Here is the question. At which biaxial strain in the (010) plane does the density of AlAg (Pmmn) reach 6.723 g/cm³, within 0.008 g/cm³? We answer it with PBE calculations in the unnamed code. The catch is that runs exist for -1.2, 0, +1.2 and +2.4 % and for nothing in between.

The first run is at 0 %. It gives 6.649 g/cm³. Right now we are too low. From physics, stretching a crystal usually lowers its density. So the next run should use −1.2 %. That run gives 6.720 g/cm³. That is close enough to the target. The search took two runs.